The task is to find, among 9 crystals of space group R3 that contain oxygen, a crystal with a band gap of 2.959 eV, give or take 0.050 eV. We compute the candidates one by one with r2SCAN in Quantum ESPRESSO. Geometries were taken from an earlier relaxation with PBE.

The mean atomic mass of each candidate is already known:

```json
[
  {"candidate": "Li2NbVO6", "mean atomic mass (u)": 25.4},
  {"candidate": "TaNbCu2O6", "mean atomic mass (u)": 49.7},
  {"candidate": "NaNb2HO6", "mean atomic mass (u)": 30.6},
  {"candidate": "TaNbAg2O6", "mean atomic mass (u)": 58.6},
  {"candidate": "LiNb2AgO6", "mean atomic mass (u)": 39.7},
  {"candidate": "LiNbWO6", "mean atomic mass (u)": 42.2},
  {"candidate": "Li2TaNbO6", "mean atomic mass (u)": 38.4},
  {"candidate": "NbVAg2O6", "mean atomic mass (u)": 45.6},
  {"candidate": "Li2TiWO6", "mean atomic mass (u)": 34.2}
]
```

Earlier results show a trend for crystals of space group R3 that contain oxygen. A higher mean atomic mass usually comes with a smaller band gap. We choose candidates with this in mind.

We start with TaNbAg2O6, which gives 2.342 eV. That falls short. A lower mean atomic mass should help, so we take TaNbCu2O6 with 49.7 u. It yields 0.621 eV. The result for TaNbCu2O6 moved away from the target, against the rule of thumb. So the mean atomic mass is not all that counts. We continue. Since the result is too low, the next candidate has a lower mean atomic mass: Li2NbVO6, at 25.4 u, giving 2.954 eV. Li2NbVO6 reaches 2.954 eV and meets the target. In all, three runs were needed.